The search covers 12 crystals of space group Pmmm. Maximum atomic spin moment is calculated successively with PBE in the unnamed code until a value within 0.070 μB of 2.097 μB is found. For each candidate, the mean nearest-neighbour distance from earlier calculations is listed below.

```
candidate  mean nearest-neighbour distance (Å)
VMnB4                                    1.903
Fe2Ni5Cu                                 2.495
Mn2AlGa                                  2.631
Fe6Co5Ni                                 2.460
Mn2AuPd                                  2.723
NbMnB4                                   1.937
Fe2Co3Ni3                                2.496
FeCoPd2                                  2.671
Mn2PdPt                                  2.713
Fe3Co4Pd5                                2.607
Co2PdPt                                  2.653
FePd3                                    2.711
```

The choice of the next candidate follows a trend seen in earlier results for crystals of space group Pmmm: a larger mean nearest-neighbour distance mostly comes with a larger maximum atomic spin moment.

The search starts with Fe3Co4Pd5, which gives 3.109 μB. The value is too high. VMnB4, whose mean nearest-neighbour distance is smaller at 1.903 Å, is calculated next and gives 1.730 μB. Since the value is below the target, NbMnB4 is chosen for its larger mean nearest-neighbour distance (1.937 Å). Result: 2.144 μB. This crystal fits the search, which ends after three runs.